**Search over strain along a shortest lattice vector under uniaxial stress for a wanted mean nearest-neighbour distance of ZrSiTe (single layer)**

Runs with PBEsol in GPAW were made to find the strain along a shortest lattice vector under uniaxial stress at which ZrSiTe (single layer) had a mean nearest-neighbour distance of 2.7685 Å, within 0.0007 Å. The workflow allowed runs at 0, +1, +2 and +3 % and at no other settings.

At 0 %, the first run gave 2.7592 Å.

The current value was too low, and stretching a crystal usually moves its atoms apart. Accordingly, +1 % was chosen as the next setting. Its run gave 2.7636 Å.

From the last two runs, a linear estimate placed the target near +2.1 %. The nearest available setting, +2 %, gave 2.7682 Å.

This was within the tolerance of the target, and the search ended after three runs.

All runs were recorded in the following table in the sequence in which they were made.

```json
[
  {"strain (%)": 0, "mean nearest-neighbour distance (Å)": 2.7592},
  {"strain (%)": 1, "mean nearest-neighbour distance (Å)": 2.7636},
  {"strain (%)": 2, "mean nearest-neighbour distance (Å)": 2.7682}
]
```